Finding the strain along [001] under uniaxial stress that gives Al5GaSb3As3 (Pm) the wanted volume per atom

For Al5GaSb3As3 (Pm), I'm looking for the strain along [001] under uniaxial stress that gives a volume per atom of 25.80 Å³ ± 0.01 Å³, using PET-MAD-S 1.6+D3(BJ) in UPET 0.3.1. The settings we could run are 0, +0.5, +1 and +1.5 %. Nothing in between was computed.

First run at 0 %: 25.64 Å³. The value so far is too low. Since stretching a crystal usually gives it more volume, the next run goes to +1 %, which gives 25.79 Å³. Good enough. The search ends here, after two runs in total.